I need the strain along [100] under uniaxial stress at which Ba2TiNbO6 (P4/mmm) has a density of 6.20 g/cm³, with a tolerance of 0.01 g/cm³. To find it I ran PBE calculations in VASP at several settings. Only the following settings can be run: -2, -1, 0, +1 and +2 %.

Starting point: +2 %, with a result of 6.17 g/cm³. Status: the value is too low. From physics, stretching a crystal usually lowers its density. I therefore ran +1 % next, which returned 6.20 g/cm³. That meets the target within tolerance. I ended the search after two runs.